I sought the pressure at which the lattice parameter c of ScAlO3 (R3c) comes to 12.88 Å with a tolerance of 0.01 Å, running LDA calculations in CP2K 2026.2 at several settings. Calculations are available only at the following settings: 0, 2, 4 and 6 GPa.

The run at 0 GPa, with which I began, gives 12.97 Å.
It is known that pressure usually shortens the lattice parameters. With the current value too high, this points me towards 4 GPa, where the result is 12.81 Å.
A linear estimate from the last two results places the target near 2.2 GPa. I therefore ran at 2 GPa, the closest setting available, which gives 12.89 Å.
The result falls within the tolerance, and three runs were enough to reach it.